The task is to find the thickness of a film with (100) faces at which the mean nearest-neighbour distance of CdCu2GeSe4 (I-42m) reaches 2.359 Å, within 0.002 Å. r2SCAN calculations in VASP 6.6.1 provide the answer. The setup permits calculations at 5.7, 8.6, 11.5 and 14.3 Å and at no other settings.

The search begins at 14.3 Å, which gives 2.387 Å.

The search opens at the extreme end of the range, and the result there is too high. That leaves settings on one side only. We run 8.6 Å next and obtain 2.360 Å. That meets the target of 2.359 Å within the tolerance, and the search stops.